Finding the share of As replaced by Sb that gives Ga4As3P (P-43m) a wanted maximum zone-centre vibration frequency

For Ga4As3P (P-43m), we look for the share of As replaced by Sb that brings the maximum zone-centre vibration frequency to 309.2 cm⁻¹, within 2.0 cm⁻¹. Each setting is calculated with PBE, using VASP. Only the following settings can be run: 0, 33.3, 66.7 and 100 %.

Run 1 is at 100 %. It gives 289.4 cm⁻¹. Next run: 33.3 %, which gives 308.3 cm⁻¹. It was chosen because the first run used a setting at one end of the range and gave too low a value, so all remaining candidates lie on one side. That is close enough to the target 309.2 cm⁻¹, and the search ends after two runs.